## AlInP2 (P3m1): reaching a target band gap by varying the biaxial strain in the (0001) plane

Question: at which biaxial strain in the (0001) plane does the band gap of AlInP2 (P3m1) reach 1.245 eV, within 0.030 eV? Calculations with SCAN in VASP 6.6.1 answer it. Runs are available only at -4.5, -3, -1.5 and 0 %.

First run: 0 %, giving 1.752 eV. First run: extreme setting, value too high. Remaining settings lie on one side. Run at -1.5 % gives 1.611 eV. A linear estimate from the last two runs puts the target at about -5.4 %. The next run is at -4.5 %, the nearest setting. Result: 1.234 eV. This meets the target of 1.245 eV. No further runs.